**Choosing the share of S replaced by Se at which BaS (rock salt) attains a required longitudinal speed of sound**

For BaS (rock salt), which share of S replaced by Se gives a longitudinal speed of sound of 3.74 km/s, within 0.03 km/s? We answer this with calculations in Quantum ESPRESSO 7.5, using PBEsol. The choice of settings is limited to 0, 25, 50, 75 and 100 %, and no further values can be calculated.

Starting at 50 %, we obtain 3.99 km/s. The value is too high. A single run cannot tell us in which direction to move, so we try 0 % next, which gives 4.30 km/s. Drawing a straight line through the last two results, we expect the target at about 90 %. The nearest setting we can use is 100 %. It gives 3.73 km/s. The result falls within the tolerance, so no further runs are needed. In all, three runs were made.